Suppose we need the density of KTiS2 (R-3m) to be 2.941 g/cm³, within 0.010 g/cm³. Calculations with PBE in VASP tell us which biaxial strain in the (11-20) plane achieves this. Calculations are available only at the following settings: -3, -1.5, 0, +1.5 and +3 %.

A first calculation at 0 % yields 2.966 g/cm³. With the result too high, we can rely on a simple physical fact: stretching a crystal usually lowers its density. The setting that this suggests next is +1.5 %, and it gives 2.901 g/cm³. Neither 0 % nor +1.5 % gives a result within the tolerance, although the target of 2.941 g/cm³ lies between their results. Since they are neighbouring settings, there is nothing left to try. We report 0 % as the closest, with 2.966 g/cm³, and note that a straight line between the two results reaches the target near +0.6 %.